This workflow searches 8 crystals of space group P4mm for a static permittivity of 9, accepting results within 1. Each candidate is calculated in turn with PBEsol in Quantum ESPRESSO. The candidates and their band gap, as found in earlier calculations, are as follows.

```
candidate  band gap (eV)
MgZnO2             1.887
Ba2HfTiO6          2.473
Ba2IClF2           4.344
RbNbO3             1.654
LiNbO3             1.819
CsNbO3             1.629
CsKHCl             2.874
Sr2H2BrCl          3.667
```

The choice of candidate is guided by earlier results for crystals of space group P4mm: in these, the band gap and static permittivity mostly move in opposite directions, so a larger band gap points to a lower static permittivity.

The calculation for CsNbO3, the first candidate, yields a static permittivity of 30. As the value exceeds the target, a crystal with a larger band gap is chosen next. This is Ba2HfTiO6, at 2.473 eV, and the result is 48. Unexpectedly, Ba2HfTiO6 moves the result away from the target, indicating that more than the band gap is at work. Further candidates are therefore calculated. As the value exceeds the target, a crystal with a larger band gap is chosen next. This is Sr2H2BrCl, at 3.667 eV, and the result is 9. That matches the target within the tolerance, and the search stops.